In this section I look for the share of Ga replaced by Al that brings the density of Ga4Sb3P (P-43m) to 4.260 g/cm³, within 0.070 g/cm³, with calculations done in VASP at the r2SCAN level. Only the settings 0, 25, 50, 75 and 100 % were available for the runs.

A first run was made at 0 % and gave 5.288 g/cm³. Run one used an end setting and came out too high. That leaves settings on one side only. Next is 50 %, which gives 4.573 g/cm³. A linear estimate from the last two runs puts the target near 72 %, so I chose the nearest available setting, 75 %, where the result is 4.222 g/cm³. This meets the target of 4.260 g/cm³ within the tolerance, which brought the search to an end.